Which of 9 films that contain selenium has an ionisation energy of 5.6 eV, within 0.1 eV? To answer this, PBEsol+D3(BJ) calculations are run in GPAW 26.7.0 on one candidate after another. Before these calculations, the structures were relaxed with a different method, PBEsol.

The band gap of each candidate, known from earlier calculations, is listed in the table below.

| candidate | crystal structure | film | band gap (eV) |
|---|---|---|---|
| LiInSe2(110) | I-42d | 8.4 Å | 1.868 |
| MgZn2SeS2(11-20) | P3m1 | 5.9 Å | 2.526 |
| ZnCdSeS(11-20) | R3m | 8.1 Å | 1.748 |
| ZnCd2SeS2(010) | Imm2 | 18.2 Å | 1.325 |
| InAgSe2(100) | P4/nmm | 7.9 Å | 0.169 |
| Sn3TeSe3S2(110) | – | 8 Å, Te at the surface | 0.388 |
| InCuSe2(110) | I-42d | 8.2 Å | 0.656 |
| SnSeS(110) | – | 8 Å, S at the surface | 0.673 |
| TlAgSe2(11-20) | R3m | 4.3 Å | 1.027 |

Among films that contain selenium, earlier results show that those with a larger band gap mostly also have a higher ionisation energy. This trend guided the choice of candidates.

The first calculation is made for ZnCdSeS(11-20) and gives 5.9 eV.

This is too high, so a crystal with a smaller band gap is tried next: ZnCd2SeS2(010), whose band gap is 1.325 eV. It gives 5.8 eV.

A straight line through the last two results puts the target at a band gap of about 0.479 eV. Of the remaining candidates, Sn3TeSe3S2(110) comes nearest, with 0.388 eV, and it gives 5.4 eV.

A linear estimate from the two most recent results places the target near a band gap of 0.856 eV. Among the crystals left, TlAgSe2(11-20), with 1.027 eV, is closest and yields 5.5 eV.

Since this lies within the tolerance, the crystal in question is the one sought, and the search stops after four runs.